Calculations with PBEsol in VASP are used to find the thickness of a film with (001) faces at which KF (rock salt) has a minimum direct gap of 5.363 eV, within 0.002 eV. Runs are available only at the following settings: 5.3, 10.6, 15.9 and 21.2 Å.

At 15.9 Å, the first run yields 5.359 eV. With one result too low and no direction known, the next run goes to 21.2 Å. It gives 5.364 eV. This is within the tolerance of the target, and the search ends after two runs.